## A search over pressure for a given density in CoRuSi4 (R-3m)

The aim here is a density of 5.41 g/cm³ for CoRuSi4 (R-3m), accurate to 0.01 g/cm³, and the setting to vary is the pressure. All runs use PBE in CP2K 2026.2. It is worth stating the constraint explicitly: the only settings available for runs are 0, 2, 4 and 8 GPa.

Starting at 0 GPa, we find 5.39 g/cm³. The value so far is too low. Since pressure raises the density, the next setting should lie on the side this indicates, and so we take 4 GPa, which gives 5.51 g/cm³. The runs at 0 GPa and 4 GPa fall on either side of the target. So 2 GPa is next, and it yields 5.45 g/cm³. So the search stops short. The results for 0 GPa and 2 GPa, which are adjacent settings, bracket the target of 5.41 g/cm³, but neither is close enough. Of the two, 0 GPa comes nearer, at 5.39 g/cm³. Drawing a straight line between them, the target would be reached at about 0.7 GPa.